Which of these 12 crystals of three elements has an effective hole mass of 1.7 mₑ, within 0.1 mₑ? We find out by calculating one candidate after another with HISS in the unnamed plane-wave code. Before these calculations, the structures had been relaxed with HSE06.

Earlier calculations give the minimum direct gap for each candidate, as follows.

| candidate | structure | minimum direct gap (eV) |
|---|---|---|
| PbTiO3 | P4mm | 4.47 |
| Sr2MgSb2 | Cmc2_1 | 1.88 |
| MgHgTe2 | I-42d | 1.90 |
| Ba3MoO6 | C2/m | 4.40 |
| MgTiO3 | R3c | 6.20 |
| Mg2V2O7 | C2/m | 5.05 |
| Ba2HfSe4 | I4/mmm | 1.72 |
| In2GeTe | I-42d | 0.66 |
| SrB2C2 | I4/mcm | 1.89 |
| In4AsP3 | P3m1 | 1.41 |
| SrCa4O5 | C2/m | 6.34 |
| AgGaS2 | P3m1 | 2.49 |

For crystals of three elements, earlier results point one way: a larger minimum direct gap mostly comes with a larger effective hole mass. The choice of candidate follows this.

We start with Mg2V2O7, which gives 2.3 mₑ. Too high. So next a crystal with a smaller minimum direct gap: Ba3MoO6, whose minimum direct gap is 4.40 eV. It gives 1.7 mₑ. That matches the target of 1.7 mₑ, so this crystal is the one, found after two runs.